For MnFeNi3Pd3 (P4mm) we search for the biaxial strain in the (001) plane that gives a density of 10.063 g/cm³ within 0.008 g/cm³. Each run is a PBEsol calculation in Quantum ESPRESSO 7.5. Calculations can be done at -1.5, -1, -0.5 and 0 %, and at no other setting.

At 0 % the result is 10.046 g/cm³. Our last value was too low, and since stretching a crystal usually lowers its density, we know where to look next. The run at -0.5 % gives 10.086 g/cm³. The search ends without a match. The target of 10.063 g/cm³ lies between the results for -0.5 % and 0 %, which are neighbouring settings, but neither result is within the tolerance. The closer one is 0 %, with 10.046 g/cm³. A straight line between the two results reaches the target at about -0.21 %.